Goal: find one of 10 crystals of space group P-3m1 with a bulk modulus of 93.3 GPa, within 1.0 GPa. Candidates are calculated one by one with vdW-DF-C09 in SIESTA.

The table lists the formation energy of each candidate from earlier calculations.

| candidate | formation energy (eV/atom) |
|---|---|
| Ag2PbS2 | -0.370 |
| NiAuBi2 | 0.084 |
| NbSn3S8 | -0.737 |
| Sc2Zn2S5 | -1.620 |
| NiRuBi2 | 0.288 |
| NiH2O2 | -0.967 |
| CdH2O2 | -1.174 |
| CdAg2S2 | -0.363 |
| Mg3P2 | -0.663 |
| ZnNiBi2 | 0.083 |

Among crystals of space group P-3m1, a higher formation energy mostly goes with a higher bulk modulus. Earlier results show this, and the search uses it.

The first candidate is Ag2PbS2. Its bulk modulus comes out as 72.5 GPa.

Too low. We pick a candidate with a higher formation energy, NiRuBi2 (0.288 eV/atom). The result is 114.1 GPa.

By a straight line through the last two points, the target lies at a formation energy near -0.041 eV/atom. We pick ZnNiBi2, with 0.083 eV/atom. It gives 79.7 GPa.

A straight line through the last two results points to a formation energy of about 0.164 eV/atom. So NiAuBi2, with 0.084 eV/atom, is next. This gives 93.6 GPa.

This is the one that was looked for. The search stops after four runs.